The strain along [001] under uniaxial stress that gives TiGa5Co (P4/mmm) a chosen transverse strain

For TiGa5Co (P4/mmm), the aim is to locate the strain along [001] under uniaxial stress at which the transverse strain equals 0.52 % within 0.08 %. The runs below were done with PET-OMAD-S in UPET 0.3.1. Calculations for this entry are available only at -2, -1, +1 and +2 %.

The opening run is made at -2 % and comes out at 0.73 %. The value so far is too high, and since a crystal that is stretched in one direction usually shrinks across it, the next setting to try is +1 %, which gives -0.34 %. Taking a straight line through the previous two runs, the target falls at about -1.4 %, and the closest setting that can be used, -1 %, produces 0.35 %. This search does not end in a match. The results for the neighbouring settings -2 % and -1 % lie on either side of the target of 0.52 %, each outside the tolerance. The nearer is -1 % at 0.35 %. By linear interpolation, the target corresponds to about -1.4 %.

The following table gathers all of these runs in the order in which they were carried out.

```
strain (%)  transverse strain (%)
-2                           0.73
1                           -0.34
-1                           0.35
```